We want to find the strain along [010] under uniaxial stress at which SiSnPbC (Pmm2) has a volume per atom of 22.819 Å³, to within 0.030 Å³, using rev-vdW-DF2 calculations in VASP. Calculations are available only at the following settings: -2, -1, 0, +1 and +2 %.

The first run, at 0 %, gives 22.676 Å³. The value so far is too low. Since stretching a crystal usually gives it more volume, the next setting to try is +2 %, which gives 22.980 Å³. A linear estimate from the last two points puts the target near +0.9 %, so we run at +1 %, the closest setting, and obtain 22.830 Å³. This is close enough to 22.819 Å³ to end the search, which took three runs in total.

The table below lists every run described above, in the order in which it was carried out.

<table>
<tr><th>strain (%)</th><th>volume per atom (Å³)</th></tr>
<tr><td>0</td><td>22.676</td></tr>
<tr><td>2</td><td>22.980</td></tr>
<tr><td>1</td><td>22.830</td></tr>
</table>